## Strain along [001] under uniaxial stress needed for a given c-axis product of resistivity and mean free path in RuO2 (rutile)

The c-axis product of resistivity and mean free path of RuO2 (rutile) is to be brought to 13.825 ×10⁻¹⁶ Ω m², within 0.100 ×10⁻¹⁶ Ω m², by varying the strain along [001] under uniaxial stress. Each run is an r2SCAN calculation in the unnamed code. The accessible settings are limited to -1, -0.5, 0, +0.5 and +1 %.

The first run, at +1 %, gives 16.415 ×10⁻¹⁶ Ω m².

With the first run at the edge of the range already too high, the remaining candidates all lie on one side. The next is +0.5 %, with 16.014 ×10⁻¹⁶ Ω m².

Not far enough yet. At 0 %, further in the same direction, the result is 15.477 ×10⁻¹⁶ Ω m².

A linear estimate from the last two runs gives about -1.54 %. The next run uses the nearest setting, -1 %, and gives 13.764 ×10⁻¹⁶ Ω m².

This matches the target of 13.825 ×10⁻¹⁶ Ω m² within the tolerance, so the search ends after four runs.